Using SevenNet-l3i5+D3(BJ) in SevenNet 0.13.0, candidates from 11 crystals that contain copper are calculated one after the other until one has a Young's modulus within 3.0 GPa of 98.1 GPa.

Earlier calculations already give the mean nearest-neighbour distance of every candidate, listed below.

| candidate | mean nearest-neighbour distance (Å) |
|---|---|
| ZnCu2SnSeS3 (C2) | 2.318 |
| LaAlCu2O4 (C2/m) | 1.903 |
| ScGaCu2O4 (P-3m1) | 1.894 |
| ScAlCu2O4 (P2/m) | 1.882 |
| Cr2CuAgO4 (C2/m) | 1.955 |
| AlInCu2Te4 (I-4) | 2.599 |
| GaInCu2O4 (P-6m2) | 1.910 |
| CuAgI2 (P3m1) | 2.643 |
| ScGaCu2O4 (C2/m) | 1.892 |
| GaCu2BSe4 (I-4) | 2.200 |
| In2Cu2Se3S (C2) | 2.380 |

For crystals that contain copper, past results show a larger mean nearest-neighbour distance usually together with a lower Young's modulus. Candidates are picked accordingly.

1. First candidate: LaAlCu2O4, with a Young's modulus of 109.0 GPa.
2. With the value too high, GaInCu2O4 comes next for its larger mean nearest-neighbour distance of 1.910 Å, and it gives 119.5 GPa.
3. So the rule of thumb fails for GaInCu2O4, whose result moved away from the target. Other factors besides mean nearest-neighbour distance are at work, and the search continues. With the value too high, Cr2CuAgO4 comes next for its larger mean nearest-neighbour distance of 1.955 Å, and it gives 99.2 GPa.

Found it. This crystal meets the tolerance after three runs.